# Target minimum direct gap for Ca4GeN4 (P2_1/c): scan of biaxial strain in the (010) plane

Calculations with r2SCAN in the unnamed code determine the biaxial strain in the (010) plane that brings the minimum direct gap of Ca4GeN4 (P2_1/c) to 1.74 eV within 0.01 eV. The available settings are limited to -3, -1.5, 0, +1.5 and +3 %.

The first run, at 0 %, gives 1.84 eV. The result is too high, but a single run does not give the direction. At -1.5 %: 1.87 eV. That step moved away from the target. At +1.5 %, on the other side, the result is 1.80 eV. By a straight line through the last two runs, the target lies at about +4.1 %. Run at +3 %, the nearest available: 1.74 eV. That matches 1.74 eV within tolerance, and the search stops here, after four runs.